### Target surface energy among films that contain antimony

The search covers 13 films that contain antimony. Surface energy is calculated successively with PBEsol in GPAW 26.7.0 until a value within 0.03 J/m² of 1.14 J/m² is found.

Earlier calculations give the following mean nearest-neighbour distance for each candidate.

| candidate | crystal structure | film | mean nearest-neighbour distance (Å) |
|---|---|---|---|
| GaIn4Sb5(100) | Imm2 | 6.8 Å | 2.750 |
| InSb(11-20) | wurtzite | 6.9 Å | 2.804 |
| GaNi2Sb(100) | Pmn2_1 | 5.5 Å | 2.399 |
| Al2SbAs(11-20) | P3m1 | 10.4 Å | 2.495 |
| Na2Li4InSb(10-10) | R-3m | 6.9 Å | 2.829 |
| InAuSb2(11-20) | P3m1 | 6.4 Å | 2.684 |
| Al2SbP(11-20) | R3m | 4.1 Å | 2.386 |
| GaIn2SbAs2(11-20) | P3m1 | 8.6 Å | 2.575 |
| Al3BiSbAs(11-20) | P3m1 | 8.6 Å | 2.571 |
| GeSnSb2(11-20) | R3m | 4.8 Å | 2.807 |
| In2SbAs(11-20) | P3m1 | 8.9 Å | 2.660 |
| GaCoAgSb(100) | Pmn2_1 | 4.7 Å | 2.459 |
| In3SbAsP(100) | Imm2 | 10.9 Å | 2.613 |

The choice of the next candidate follows a trend seen in earlier results for films that contain antimony: a larger mean nearest-neighbour distance mostly comes with a lower surface energy.

For GaIn4Sb5(100), the first candidate, the calculation gives 0.49 J/m².

Since the value is below the target, GaCoAgSb(100) is chosen for its smaller mean nearest-neighbour distance (2.459 Å). Result: 1.13 J/m².

The result matches 1.14 J/m², so this crystal is the one sought. The search ends after two runs.